Using PET-OMAD-S in UPET, we search for the strain along [001] under uniaxial stress at which the transverse strain of Ti4Si7Ge (C2) lies within 0.060 % of -0.272 %. Only the settings -3, -1.5, +1.5 and +3 % are open to calculation, so the search proceeds over this list alone.

We begin at -3 % and obtain 0.641 %. At this stage the value is too high. It is known that a crystal that is stretched in one direction usually shrinks across it, and so the setting -1.5 % should bring the value closer to the target. The run gives 0.311 %. Drawing a straight line through the last two results, we expect the target near +1.1 %. We therefore run at +1.5 %, the closest setting available, and obtain -0.299 %. The result is within the tolerance of the target, so we stop here, having made three runs.